Finding the pressure that gives Ru2AsS (Pmm2) the wanted lattice parameter a

Here's a search for the pressure at which Ru2AsS (Pmm2) has a lattice parameter a of 2.8392 Å (tolerance 0.0020 Å). All runs are LDA, done in GPAW. Keep in mind that runs are only possible at 0, 5, 10 and 15 GPa, so the answer has to be one of those settings.

I started at 0 GPa and got 2.8533 Å. The value so far is too high. Since pressure usually shortens the lattice parameters, the next setting to try is 5 GPa, which gave 2.8384 Å.

This one is inside the tolerance, which ends the search. For exactly 2.8392 Å, interpolation between runs gives a setting of about 4.73 GPa.